The question is at which pressure the lattice parameter c of Co8SiGe3 (Imm2) reaches 6.79 Å, within 0.01 Å. This is answered by calculations with MACE-MPA-0 in MACE. Only a fixed set of settings can be used for the runs, namely 0, 4, 8 and 16 GPa.

The first run, at 0 GPa, gives 6.92 Å. The value so far is too high. Since pressure usually shortens the lattice parameters, the next run uses 4 GPa, which gives 6.88 Å. From a straight line through the two most recent results, the target should be met near 13.0 GPa. The run was made at 16 GPa, the nearest possible setting, giving 6.79 Å. The result is close enough to the target of 6.79 Å, and three runs were needed in total.